Target: a band gap of 2.49 eV, tolerance 0.10 eV, among 13 crystals of space group I-4. The calculations use HSE06@PBE in GPAW and treat one candidate at a time. The geometries are those relaxed beforehand with PBEsol. The mean atomic mass of every candidate is already known:

| candidate | mean atomic mass (u) |
|---|---|
| MgAg2SiS4 | 50 |
| HfSiSn2O8 | 48 |
| Al4Sb2AsP | 57 |
| Al5Sb4As | 70 |
| LiIn2AgSe4 | 83 |
| MgAg2SiTe4 | 97 |
| MgZnCd2Te4 | 103 |
| In2HgS4 | 80 |
| LiLaTe2O8 | 44 |
| BBiO4 | 47 |
| ZnGa2S4 | 48 |
| MgAg2SiSe4 | 73 |
| Zr2HfSnO8 | 51 |

For crystals of space group I-4, earlier results link a higher mean atomic mass to a smaller band gap in most cases. The search uses this to pick candidates. The first calculation treats MgAg2SiSe4 and yields 2.13 eV. The result falls short of the target. We move to a lower mean atomic mass and pick Al4Sb2AsP (57 u), which gives 1.75 eV. The result for Al4Sb2AsP breaks the expected trend and moves away from the target, so more than the mean atomic mass counts. Since the value is too low, we choose BBiO4, whose mean atomic mass is lower at 47 u. Its result is 2.54 eV. This is the crystal sought. The search takes three runs in all.